We search among 8 crystals that contain indium for one with a Debye temperature of 488.14 K within 10.00 K, computing one candidate at a time with PBEsol in the unnamed plane-wave code.

The table below lists the volume per atom of each candidate from earlier calculations.

<table>
<tr><th>candidate</th><th>structure</th><th>volume per atom (Å³)</th></tr>
<tr><td>Al3In5As4P4</td><td>Cm</td><td>24.65</td></tr>
<tr><td>ScGa2InO6</td><td>Imm2</td><td>11.28</td></tr>
<tr><td>AlGa2In3Sb6</td><td>C222</td><td>31.62</td></tr>
<tr><td>In2Ni3Pd</td><td>P-6m2</td><td>15.83</td></tr>
<tr><td>Al2GaInS6</td><td>R3</td><td>18.39</td></tr>
<tr><td>In3Sb2P</td><td>Imm2</td><td>31.26</td></tr>
<tr><td>In2Ru</td><td>P4/mmm</td><td>20.72</td></tr>
<tr><td>Ba2VInO6</td><td>P4/mmm</td><td>13.40</td></tr>
</table>

Among crystals that contain indium, a larger volume per atom has mostly gone together with a lower Debye temperature in earlier results, and the search makes use of this.

For In2Ni3Pd, the first candidate, we obtain a Debye temperature of 297.88 K. Too low. Next comes ScGa2InO6, with a smaller volume per atom of 11.28 Å³. We obtain 544.11 K. Drawing a straight line through the last two results, we expect the target at a volume per atom of about 12.31 Å³. The nearest candidate left is Ba2VInO6 (13.40 Å³), which yields 488.85 K. The value meets the target of 488.14 K within the tolerance, so this crystal is the one we want.